We seek a crystal with an effective electron mass of 0.08 mₑ, within 0.02 mₑ, among 10 crystals that contain aluminium. Each candidate is calculated in turn with PBE, using VASP.

For each candidate, earlier calculations provide the band gap. They are summarised below.

```
candidate,structure,band gap (eV)
Sc2Al3GaIn2O12,R3,3.254
Al2B2PN3,Cm,1.676
Al3InSb2P2,Cm,0.821
AlGaO3,R3,3.675
Sc6AlInN8,Pmmm,0.521
Sr2Al3InS8,Pm,3.047
YSc2Al3N6,P2/m,0.778
Al2In4AsP5,Pm,0.788
YSc2AlN4,Cm,0.439
Al2Ga4Sb2AsP3,Cm,0.396
```

In crystals that contain aluminium, the effective electron mass has mostly increased with the band gap in earlier results. The search relies on this tendency when choosing candidates.

The first candidate is Sc6AlInN8. Its effective electron mass comes out as 0.27 mₑ. The target lies below this value. The next crystal should have a smaller band gap, and Al2Ga4Sb2AsP3, at 0.396 eV, is chosen. Its result is 0.07 mₑ. With this result the sought crystal is found. The search is complete.